### Biaxial strain in the (100) plane and the volume per atom of YMnBi2 (I4/mmm)

Calculations with MACE-MPA-0 in MACE 0.3.16 are used to determine the biaxial strain in the (100) plane at which YMnBi2 (I4/mmm) has a volume per atom of 26.6 Å³, within 0.1 Å³. Because the runs were restricted to 0, +1.5, +3 and +4.5 %, intermediate settings are not considered here.

The search begins at +1.5 %, where the result is 26.2 Å³.

Given that stretching a crystal usually gives it more volume, and that the present value is too low, the setting +3 % follows. Its result is 26.6 Å³. With this value inside the tolerance, no further runs are needed.